## Which biaxial strain in the (001) plane yields the wanted band gap in Cd4TeSeS2 (Cm)

The goal is the biaxial strain in the (001) plane at which Cd4TeSeS2 (Cm) has a band gap of 0.382 eV, to within 0.007 eV. Each run uses PBEsol in GPAW. Runs are possible only at -3, -2, -1 and 0 %.

The first run, at 0 %, gives 0.398 eV. The value from the first run is too high. That run used an extreme setting, so every remaining setting lies on one side. We try -2 % next and get 0.321 eV.

Of the runs at -2 % and 0 %, one is above the target and one below. The next run, at -1 %, between the two, gives 0.363 eV. Result of the search: no setting fits. 0.382 eV sits between the values for the neighbours -1 % and 0 %, and both are too far off. The nearer is 0 %, at 0.398 eV. Joining the two results by a straight line gives about -0.5 %.